### LiI (wurtzite): biaxial strain in the (0001) plane required for a target maximum zone-centre phonon frequency without LO shift

For LiI (wurtzite), the biaxial strain in the (0001) plane giving a maximum zone-centre phonon frequency without LO shift of 321.19 cm⁻¹ within 0.60 cm⁻¹ is sought by calculation (PBEsol, VASP). Settings that can be run are limited to -2.25, -1.5, -0.75 and 0 %.

At 0 % the first run gives 313.35 cm⁻¹.

The starting setting was the end of the available range, and its value was too low. The search can move in one direction only. Next: -0.75 %, giving 318.71 cm⁻¹.

Same direction, further: run at -1.5 %, giving 321.41 cm⁻¹.

The target was 321.19 cm⁻¹, and this result is within tolerance. Done.

By interpolation between the runs, the exact value 321.19 cm⁻¹ corresponds to about -1.439 %.